### A target band gap among crystals that contain gallium

The task: find one of 12 crystals that contain gallium whose band gap is 0.566 eV, within 0.050 eV. We calculate candidates one by one with PBE in FLEUR. Before these calculations we relax all structures with PBEsol. The table gives the known mean atomic mass of each candidate.

```
candidate	structure	mean atomic mass (u)
Al2GaSb3	P3m1	81.49
Al2GaNi2	P3m1	48.21
LiGaS2	P3m1	35.20
BaAl2Ga2	Imm2	66.15
Li4ZnGa3Ag8	Pm-3m	72.83
GaIn3Cd2O8	R-3m	54.79
Nb2GaC	P6_3/mmc	66.89
BaLi2Ga2	I4/mmm	58.13
Sc6Al4GaInN12	P-1	30.43
Ga3AlN4	Pm	36.52
Sc5GaN6	C2/m	31.55
GaInN2	R-3m	53.14
```

Among crystals that contain gallium, a higher mean atomic mass mostly goes with a smaller band gap, as earlier results show. This guides our next pick.

Candidate one is Ga3AlN4. The calculation gives 2.441 eV.

Above the target. Next comes Al2GaSb3, with a higher mean atomic mass of 81.49 u. It gives 0.559 eV.

This is within the tolerance of the target, and the search stops after two runs.